### Finding the pressure that gives V2RuMo (Heusler) the wanted lattice parameter a

The question is at which pressure the lattice parameter a of V2RuMo (Heusler) reaches 6.0332 Å, within 0.0020 Å. I answer it with r2SCAN calculations in VASP. The settings open to me are 0, 1.5, 3, 4.5 and 6 GPa. Nothing in between can be run.

The first run, at 0 GPa, gives 6.0457 Å.
It is known that pressure usually shortens the lattice parameters. The value I have is too high, so I stepped to 1.5 GPa on the appropriate side and obtained 6.0341 Å.
That meets the target within tolerance. I ended the search after two runs.